The question is which of 11 crystals of space group I4/m reaches a density of 5.177 g/cm³, within 0.400 g/cm³. We answer it by calculating one candidate after the other with HSE06 in the unnamed code. The following table gives the mean atomic mass of all candidates, known before the search begins.

```
candidate	mean atomic mass (u)
Ni4Mo	66
Cu4Mo	70
CrPd4	96
Sr2CaRuO6	41
TiAu4	167
Ta4Nb	163
Sr2AgSbO6	50
Ba4CaO5	67
CdSn4Se5	98
Ti5Se4	62
Sr2LiRuO6	38
```

To choose the next candidate, we use a trend seen in earlier results for crystals of space group I4/m: where the mean atomic mass is higher, the density is mostly higher as well.

Our first candidate, TiAu4, has a density of 16.430 g/cm³.

This is too high, so we turn to a crystal with a lower mean atomic mass: Sr2CaRuO6, whose mean atomic mass is 41 u. It gives 5.081 g/cm³.

This is the crystal we were looking for, and the search ends here after two runs.